The volume per atom at which the pressure of Zr (Pm-3m) equals 3 GPa, to within 1 GPa, is found by calculations in VASP with BLYP. The set of settings for which results can be obtained is limited to 22.884, 23.924, 24.964, 27.044, 28.083 and 29.125 Å³.

At 28.083 Å³, the first run yields -4 GPa. With the value too low, the next setting is chosen on the side indicated by physics: a smaller volume means a higher pressure. This gives 27.044 Å³, with the result -2 GPa. Since the last step fell short, 24.964 Å³ is tried next. The result is 3 GPa. The result lies within the tolerance, and the search stops here, after three runs.